# In search of the right biaxial strain in the (001) plane: the minimum direct gap of NaSrIn3P4 (P-43m)

At which biaxial strain in the (001) plane does the minimum direct gap of NaSrIn3P4 (P-43m) come to 0.71 eV, within 0.01 eV? I tried to answer this with HSE06 calculations in the unnamed code. I used crystal structures that had already been relaxed with r2SCAN. The settings available to me were limited to 0, +1, +2 and +3 %.

At 0 %, the result is 0.97 eV. At the edge of the available range, the first setting gives a value above the target. The search is thus restricted to one side. Setting +1 % is tried next and yields 0.89 eV. Drawing a straight line through the last two results, I expect the target near +3.3 %. I ran the closest available setting, +3 %, and got 0.71 eV. This is within the tolerance, so the search is over.